Using SevenNet-0 in SevenNet, I look for the biaxial strain in the (001) plane at which the density of Nb3Mo2CN4 (Amm2) equals 8.30 g/cm³, within 0.01 g/cm³. For this exercise, runs are possible at -1.5, -0.75, 0, +0.75 and +1.5 % only.

At 0 %, the first result is 8.23 g/cm³. The value so far is too low. Since stretching a crystal usually lowers its density, I know which side to search on, and I try −1.5 % next. It gives 8.36 g/cm³.

By a straight line through the two most recent points, the target lies at about −0.81 %. At −0.75 %, the closest setting I can use, I get 8.30 g/cm³. Close enough: the search finishes here, after three runs in total.